This search looks for the strain along [110] under uniaxial stress at which the uniaxial stress of Nb3Pt (Pm-3n) equals 4.1 GPa, with a tolerance of 0.4 GPa. The calculations are done with PET-OMat-S in UPET. Results can be obtained at -2, -1, +1 and +2 %, but not at intermediate settings.

Starting at +1 %, the calculation returns 2.0 GPa.
The value so far is too low. Since more stretching needs more tensile stress, the next setting is +2 %. It gives 3.9 GPa.
This meets the tolerance. The search is complete.